To find a crystal among 12 crystals that contain magnesium whose minimum direct gap equals 5.25 eV within 0.10 eV, we calculated the minimum direct gap candidate by candidate using HSE06 in VASP 6.6.1. All calculations were performed on structures that had previously been relaxed with LDA. The known values of the mean atomic mass for the candidates are collected in the following table.

| candidate | structure | mean atomic mass (u) |
|---|---|---|
| Mg4Se3S | R3m | 45.8 |
| Mg2TiGeO6 | R3 | 26.5 |
| Mg3Te2Se | P3m1 | 67.8 |
| MgO | P4_2/mnm | 20.2 |
| MgZnO2 | P4/mmm | 30.4 |
| MgO | zinc blende | 20.2 |
| MgCdS2 | P3m1 | 50.2 |
| Mg2CdHg2Te5 | I-4m2 | 120.0 |
| MgZnO2 | R3m | 30.4 |
| MgZnSi2O6 | R3 | 24.2 |
| Mg5SeS4 | I4/mmm | 32.9 |
| MgCdSeS | R3m | 61.9 |

Earlier results for crystals that contain magnesium link a higher mean atomic mass to a smaller minimum direct gap in most cases, and this tendency served as a guide in choosing among them.

The initial calculation, for Mg4Se3S, gives 3.81 eV. As the value lies below the target, the search continued with MgO (P4_2/mnm), which has a lower mean atomic mass of 20.2 u and gives 5.27 eV. The crystal thus meets the target of 5.25 eV within the tolerance and is the one the search was aimed at.